Goal: the pressure at which the band gap of RbBr (rock salt) reaches 5.04 eV, within 0.03 eV. Calculations with rSCAN in GPAW answer this. Calculations can be run at 0, 1.5, 3 and 4.5 GPa and at no other settings.

We start at 0 GPa and obtain 4.83 eV. Since the first run, at an extreme setting, came out too low, settings on only one side are left. Next: 3 GPa, giving 5.25 eV. The last two runs, joined by a straight line, point to about 1.5 GPa. The nearest setting available is 1.5 GPa, which gives 5.06 eV. The target, 5.04 eV, is met within tolerance. Search complete.